Which of 11 crystals of space group I4/mcm has a formation energy of −3.1936 eV/atom, within 0.1000 eV/atom? Candidates are calculated one at a time with LDA in VASP. From earlier calculations, the mean nearest-neighbour distance of each candidate is known. The values are given in the following table.

```
candidate  mean nearest-neighbour distance (Å)
KHF2                                      1.52
Al5Pt                                     2.58
V4MoSi3                                   2.41
SrHfO3                                    2.15
In2Ag                                     2.87
MgSb2                                     2.90
Al2Pt                                     2.61
SrSnO3                                    2.14
SrTiO3                                    2.07
In2Cu                                     2.71
Ba3HfO5                                   2.27
```

The choice was guided by earlier results for crystals of space group I4/mcm, in which a larger mean nearest-neighbour distance mostly comes with a higher formation energy. For the first candidate, SrHfO3, the result is −3.8146 eV/atom. The result is too low, so a crystal with a larger mean nearest-neighbour distance is chosen next: V4MoSi3, with 2.41 Å. It gives −0.5638 eV/atom. Because the result is too high, Ba3HfO5 is calculated next, as its mean nearest-neighbour distance of 2.27 Å is smaller. It gives −3.2094 eV/atom. Ba3HfO5 gives −3.2094 eV/atom and meets the target after three runs.